**Finding a target density among crystals that contain iron**

We are looking for a crystal among 9 crystals that contain iron whose density is 4.09 g/cm³, give or take 0.10 g/cm³. Each candidate is calculated separately with PBEsol in VASP. Each candidate comes with a known mean atomic mass, listed below.

\begin{tabular}{lrr}
\hline
candidate & structure & mean atomic mass (u) \\
\hline
BaHfFe2O6 & R32 & 52.35 \\
Fe3Co4Ni4Pt & Pmm2 & 69.43 \\
FeCoCuPd & Pmmm & 71.19 \\
CaSc2FeO6 & R-3 & 28.18 \\
Fe2PdRu & P4/mmm & 79.80 \\
FeCo6 & R-3 & 58.49 \\
Fe3Pt & P-4m2 & 90.65 \\
Fe3Ni4Pt & P4/mmm & 74.67 \\
Cd4Fe4CO & Pmmm & 70.10 \\
\hline
\end{tabular}

We can use a trend from earlier results here. For crystals that contain iron, those with a higher mean atomic mass mostly also have a higher density.

Our first candidate, BaHfFe2O6, gives a density of 7.82 g/cm³.

Since the result is too high, the next candidate should have a lower mean atomic mass. We take CaSc2FeO6 (28.18 u) and get 4.05 g/cm³.

CaSc2FeO6 meets the target with 4.05 g/cm³, after two runs.